Mo4Te5S3 (Pm): setting the mean nearest-neighbour distance by biaxial strain in the (001) plane

For Mo4Te5S3 (Pm), the question is which biaxial strain in the (001) plane gives a mean nearest-neighbour distance of 2.554 Å, to within 0.001 Å. It is answered with PBE+D3(BJ) calculations in VASP. No settings other than -1.5, 0, +1.5 and +3 % are available for calculation.

The search starts at 0 %, which gives 2.559 Å.

With the result too high and given that stretching a crystal usually moves its atoms apart, the search moves to -1.5 %: 2.554 Å.

This is within the tolerance, so the search ends.